In this example we had 13 crystals that contain strontium and wanted to find one with a Debye temperature of 458.72 K, within 20.00 K. We calculated the Debye temperature with PBEsol in VASP 6.6.1, one candidate at a time.

For each candidate, the mean nearest-neighbour distance was available from earlier calculations, and we gathered these values into the table below.

```
candidate	mean nearest-neighbour distance (Å)
SrBi2O6 (P-31m)	2.17
Sr3BiN (Pm-3m)	2.80
Sr2SiO4 (I4/mmm)	2.02
Sr2SiGeO6 (Fm-3m)	1.99
SrSn (Cmcm)	3.18
BaSr3Cl8 (Pm-3m)	3.02
SrZrO2 (R3m)	2.13
SrPbF4 (P4/mmm)	2.51
Sr2ScTaO6 (Fm-3m)	2.16
Sr3PbF8 (Pm-3m)	2.50
BaSrTi2O6 (Fm-3m)	2.13
SrTaO3 (cubic perovskite)	2.18
SrPdPtAs2 (P4/nmm)	2.67
```

Among crystals that contain strontium, a larger mean nearest-neighbour distance had mostly gone together with a lower Debye temperature in earlier results. This pattern helped us decide which candidate to try. As the first candidate we took SrPdPtAs2. The result was 237.62 K. The last value was too low, so we looked for a smaller mean nearest-neighbour distance. With 2.18 Å, SrTaO3 fit, and it gave 461.47 K. That was close enough, and we had found the crystal we were after.